### Finding a target bulk modulus among crystals of space group R3m

This entry searches 10 crystals of space group R3m for a bulk modulus of 208.4 GPa, within 5.0 GPa. Each candidate is calculated in turn with PET-MAD-S 1.6 in UPET 0.3.1. Below is the mean nearest-neighbour distance for every candidate. These values were calculated earlier.

```
candidate,mean nearest-neighbour distance (Å)
InBSb2,2.426
CaAg4SbP,2.761
Sn2Pb3SeS4,2.961
Zn5Cd2S7,2.357
TaSiC2,1.952
Al2TeC,2.145
Cu3AgGe4P4S4,2.235
Ge2Sn3PbC2,2.325
Li4CuAgP2,2.512
TiMoSiC,2.235
```

Among crystals of space group R3m, those with a larger mean nearest-neighbour distance mostly have a lower bulk modulus. The search uses this as a guide. The first run is for CaAg4SbP. Its bulk modulus is 61.4 GPa. Too low. TaSiC2 is chosen next for its smaller mean nearest-neighbour distance of 1.952 Å. The result is 207.1 GPa. That is close enough to 208.4 GPa. This crystal is the one looked for.